**Setting the thickness of a hydrogen-capped film with (111) faces for a target band gap in C (diamond)**

The task is to find the thickness of a hydrogen-capped film with (111) faces at which C (diamond) has a band gap of 2.653 eV, within 0.020 eV. Calculations with PBEsol, run in Quantum ESPRESSO 7.5, provide the answer. The available runs cover 4.1, 8.2, 12.3 and 16.4 Å and nothing in between.

A first run at 4.1 Å returns 3.050 eV. The search began at one boundary of the settings, where the value proved too high. Moving to the only side left, it tries 8.2 Å and finds 2.851 eV. The direction was right, but the step was too short. A run at 12.3 Å, further along, yields 2.747 eV. The value moved toward the target without reaching it. Going further on, to 16.4 Å, gives 2.651 eV. The value meets the target of 2.653 eV within the tolerance. The search is complete after four runs.

The following table collects each run described so far, from first to last.

```
thickness (Å)  band gap (eV)
4.1                    3.050
8.2                    2.851
12.3                   2.747
16.4                   2.651
```